To find out at which pressure the volume per atom of ZnPt (P4/mmm) equals 13.47 Å³ within 0.02 Å³, a series of PBEsol runs was made in GPAW. We only have calculations at 0, 2.5, 5 and 7.5 GPa, so those are the settings to choose from.

At 0 GPa, the first result is 13.95 Å³. The value so far is too high. Since pressure lowers the volume per atom, the next setting to try is 2.5 GPa, which gives 13.78 Å³. Going by a straight line through the last two runs, the target should be at about 7.1 GPa. Running at the nearest setting, 7.5 GPa, gives 13.48 Å³. That is within the tolerance, so the search stops here.

The table below lists every run from the text above, from first to last.

| pressure (GPa) | volume per atom (Å³) |
|---|---|
| 0 | 13.95 |
| 2.5 | 13.78 |
| 7.5 | 13.48 |